The task is to find, among 10 crystals of three elements, one with a mean nearest-neighbour distance of 2.263 Å ± 0.030 Å. Candidates are calculated one by one with PBEsol+D3 in SIESTA. For all candidates the mean atomic mass is known in advance.

```
candidate	structure	mean atomic mass (u)
Ga6PN5	Cm	43.28
In3AsP2	C222_1	80.22
CaMg2Bi2	P-3m1	101.33
In2SeS	Pmn2_1	85.17
Mg3Te2S	I-4m2	60.03
Cd4TeS3	P3m1	84.18
Ga3As2N	I-4m2	62.17
AlBiO3	cubic perovskite	56.79
Ga2SbAs	P3m1	84.03
Sb4SeS5	Cm	72.63
```

The candidates are crystals of three elements. In earlier results for such crystals, a higher mean atomic mass mostly went with a larger mean nearest-neighbour distance. This rule guides the search. The first calculation, for Cd4TeS3, gives 2.524 Å. This is above the target. A candidate with a lower mean atomic mass is needed, and Ga3As2N (62.17 u) is chosen. It gives 2.248 Å. This is the crystal sought. The search took two runs.